Out of 8 crystals that contain lithium, I looked for one with a band gap of 2.25 eV, within 0.10 eV. Each candidate was calculated in turn using WC in GPAW. The crystal structures had already been relaxed with PBEsol before these calculations were done.

Below is a table of the candidates with their mean atomic mass, which is already known.

```
candidate	structure	mean atomic mass (u)
Li2S	antifluorite	15
LiFeSe2	I4_1/amd	55
LiBC	P6_3/mmc	10
NaLiV2O6	C2/c	23
LiLaGeP2	Pmmm	56
LiSbSe2	I4_1/amd	72
Li4Ti2SiPbO10	P-4m2	29
Li2Sb2Se3S	P1	66
```

For crystals that contain lithium, earlier results suggest that a higher mean atomic mass usually goes with a smaller band gap. This trend helped to decide which candidate to try next. First, LiFeSe2 was calculated, and the result is 0.00 eV. Since the result is too low, I moved to Li2S, whose mean atomic mass is lower at 15 u, and this gives 3.19 eV. A linear estimate based on the last two results suggests a mean atomic mass of about 27 u. Of the remaining crystals, Li4Ti2SiPbO10 (29 u) lies nearest to this, and its result is 1.85 eV. The last two results give a linear estimate of about 25 u for the mean atomic mass. Among those left, NaLiV2O6 comes nearest at 23 u, and its result is 3.07 eV. The search therefore ended without a match. On the basis of the results so far and the rule guiding the search, the crystal being sought should have a mean atomic mass between 23 u and 29 u, yet none of the untried candidates falls within that range. The closest result was that of Li4Ti2SiPbO10, at 1.85 eV.